# Finding the biaxial strain in the (0001) plane at which MoTeSe (P-3m1) reaches a set minimum direct gap

Goal: a minimum direct gap of 1.184 eV for MoTeSe (P-3m1), within 0.007 eV, by adjusting the biaxial strain in the (0001) plane. All runs use r2SCAN+rVV10 in VASP. Before these calculations, I relaxed the crystal structures with rev-vdW-DF2. Runs are possible at 0, +0.5, +1 and +1.5 %, and at no settings outside this list.

The first run, at 0 %, gives 1.317 eV. Because the first run, at the end of the range, gave a value that was too high, I could only move in one direction. I chose +0.5 % and obtained 1.272 eV. The straight line through the last two results crosses the target at about +1.48 %. At the nearest setting, +1.5 %, I get 1.186 eV. At +1.5 %, the result is 1.186 eV, which meets the target. The search took three runs.